This record addresses the following question: which of 11 crystals of space group P-6m2 that contain nitrogen has an elastic constant C11 of 601.3 GPa, within 10.0 GPa? The elastic constant C11 is calculated for one candidate at a time with r2SCAN in the unnamed plane-wave code.

The mean nearest-neighbour distance of each candidate is known from earlier calculations and is listed below.

| candidate | mean nearest-neighbour distance (Å) |
|---|---|
| YAlN2 | 2.1586 |
| ZrTaN2 | 2.2245 |
| Mo2AsN | 2.2951 |
| Zr2TiNbN4 | 2.2046 |
| ZrMo3N4 | 2.1908 |
| WN2 | 1.6401 |
| TaMo3N4 | 2.1709 |
| VW3N4 | 2.1457 |
| Zr2HfTaN4 | 2.2421 |
| NbW2CN2 | 2.1928 |
| Hf3MoN4 | 2.2251 |

Among crystals of space group P-6m2 that contain nitrogen, a larger mean nearest-neighbour distance has mostly gone with a lower elastic constant C11 in earlier results, and the search uses this as a guide.

Calculated first, Hf3MoN4 has an elastic constant C11 of 514.6 GPa. Too low, so the search moves to a smaller mean nearest-neighbour distance. VW3N4, with 2.1457 Å, gives 681.9 GPa. The straight line through the two most recent results reaches the target at a mean nearest-neighbour distance of about 2.1840 Å. ZrMo3N4, whose mean nearest-neighbour distance of 2.1908 Å is nearest, yields 554.1 GPa. A straight line through the last two results puts the target at a mean nearest-neighbour distance of about 2.1741 Å. Of the remaining candidates, TaMo3N4 comes nearest (2.1709 Å) and gives 634.2 GPa. The search ended without a match. Taken together, the results so far and the search rule place the wanted crystal at a mean nearest-neighbour distance between 2.1709 Å and 2.1908 Å, but none of the untried candidates falls in that range. The closest result was that of TaMo3N4, at 634.2 GPa.